The question is at which thickness of a film with (100) faces the surface energy of ZnGeN2 (Pna2_1) reaches 1.503 J/m², within 0.009 J/m². I answered it with PBE calculations in VASP 6.6.1. For this one, runs can be done at 5.5, 8.3, 11 and 13.8 Å and nowhere in between.

A first calculation at 13.8 Å comes out at 1.530 J/m². Too high on the first try, and that try was already at one end of the range. So the remaining candidates all lie on one side, and the next run uses 11 Å, giving 1.524 J/m². The last step helped but fell short, so the next run goes further, to 5.5 Å. The result is 1.345 J/m². Between 5.5 Å and 11 Å the value crosses the target, so 8.3 Å is next. It comes out at 1.497 J/m². That is within the tolerance, so the search stops here.

All of the runs discussed so far, in the sequence they were performed:

```
thickness (Å)  surface energy (J/m²)
13.8                           1.530
11                             1.524
5.5                            1.345
8.3                            1.497
```